I looked for the biaxial strain in the (001) plane at which ZrO2 (P4_2/nmc) has a mean nearest-neighbour distance of 2.1204 Å, allowing 0.0020 Å either way, using MACE-MPA-0 in MACE. The calculations can only be carried out at -1.5, 0, +1.5 and +3 %, so the answer is limited to these settings.

The first run, at 0 %, gave 2.0911 Å. It is known that stretching a crystal usually moves its atoms apart. As the value was too low, the next run used +3 %, and the result was 2.1197 Å. With this result the target is met within the tolerance, after two runs.